At which strain along [1-100] under uniaxial stress does the uniaxial stress of La2O3 (P-3m1) come to −1.788 GPa, within 0.200 GPa? This is determined below with WC in SIESTA 5.4.2. The settings considered here are restricted to -1.5, -0.75, +0.75 and +1.5 %.

Starting at +0.75 %, the calculation gives 0.830 GPa. It is known that more stretching needs more tensile stress. With the current value too high, the calculation was therefore repeated at −1.5 %, which yielded −1.760 GPa. The result is therefore sufficiently close to the target of −1.788 GPa, and no further runs were needed.